Crystals of two elements: search by volume per atom

Problem: which of 11 crystals of two elements has a volume per atom of 17.5 Å³ within 0.9 Å³? The volume per atom is calculated one candidate at a time with vdW-DF in VASP 6.6.1.

Known mean atomic mass of the candidates:

```
candidate    structure  mean atomic mass (u)
GaAs       zinc blende                  72.3
YSb          rock salt                 105.3
BN                 R3m                  12.4
HgS        zinc blende                 116.3
TiO2          P4_2/mnm                  26.6
Al2O3             R-3c                  20.4
InAs          wurtzite                  94.9
PbS          rock salt                 119.6
Mg3Sb2           P-3m1                  63.3
BaO2            I4/mmm                  56.4
MgO2              Pa-3                  18.8
```

In earlier results for crystals of two elements, the volume per atom mostly rises with the mean atomic mass: a higher mean atomic mass goes with a larger volume per atom. The candidates are chosen accordingly.

The first candidate is HgS, with a volume per atom of 28.7 Å³. Since the value lies above the target, GaAs is chosen for its lower mean atomic mass of 72.3 u. It yields 25.0 Å³. The value is above the target, which calls for a lower mean atomic mass. TiO2, at 26.6 u, gives 10.9 Å³. A straight line through the last two results puts the target at a mean atomic mass of about 48.0 u. Of the crystals left, BaO2 comes nearest, with 56.4 u, and gives 18.1 Å³. This crystal is the one sought, and the search ends after four runs.